Which of these 10 crystals of space group P-4m2 has an effective hole mass of 0.20 mₑ, within 0.04 mₑ? I calculated the effective hole mass with LDA in PySCF 2.15.1, one candidate at a time. I used structures that had already been relaxed with PBEsol. From earlier calculations I have the band gap for every candidate:

| candidate | band gap (eV) |
|---|---|
| GaAlN2 | 2.9 |
| LaTaO4 | 2.2 |
| Al3GaSb2As2 | 0.7 |
| Al4AsP3 | 1.3 |
| GaAlP2 | 1.5 |
| YAlN2 | 0.8 |
| Al4Sb3As | 0.9 |
| B2SbP | 0.6 |
| Ga2AsP | 0.9 |
| Al2AsP | 1.3 |

For crystals of space group P-4m2, earlier results point to a pattern: a larger band gap usually comes with a larger effective hole mass. That is what I went by here.

First candidate: Al3GaSb2As2, with 0.14 mₑ.

Since the result is below the target, I picked Al4Sb3As, with a larger band gap of 0.9 eV. Its result is 0.18 mₑ.

That is close enough to 0.20 mₑ, so the search ends with this crystal.